## Target density of Pd (fcc): scan over share of Pd replaced by Au

The aim was to find the share of Pd replaced by Au at which the density of Pd (fcc) reached 17.46 g/cm³, within 0.40 g/cm³. This was answered with EAM calculations in LAMMPS. Only the settings 0, 25, 50, 75 and 100 % were available for the runs.

The search began at 0 %, which gave 12.01 g/cm³. With the first run already at the end of the available settings and its result too low, only one side was left to search. The run at 50 % followed and gave 15.91 g/cm³. The last two runs, joined by a straight line, met the target near 70 %. The next run used 75 %, as near as was available, and gave 17.66 g/cm³. This was within the tolerance, and the search ended after three runs.